Calculations with r2SCAN in the unnamed code were used to find the thickness of a film with (11-20) faces at which Li2HCl (R-3m) has a surface energy of 0.34 J/m², within 0.01 J/m². The settings at which runs are possible are limited to 5, 8.3, 11.6 and 15 Å.

First, a run at 11.6 Å was made, giving 0.30 J/m². Too low a value was obtained, and one run does not show which way to go. A second run at 8.3 Å gave 0.34 J/m². This lies within the tolerance, and the search was stopped after two runs.